I tried to determine the pressure at which ScInN2 (R-3m) reaches a minimum optical phonon frequency of 157 cm⁻¹, allowing a deviation of 1 cm⁻¹. All runs were done with PBEsol in VASP. The settings available to me were 0, 4, 8 and 12 GPa, and no others.

The first calculation was at 0 GPa, and the result was 133 cm⁻¹.

I began with the extreme setting, but the value it gave was too low. All remaining settings lay on one side of it. With 8 GPa I obtained 150 cm⁻¹.

A linear estimate from the last two runs put the target at about 11.3 GPa. I could not use that value exactly, so I ran 12 GPa instead and obtained 157 cm⁻¹.

Because this result is within the tolerance of the target, I did not need any further runs.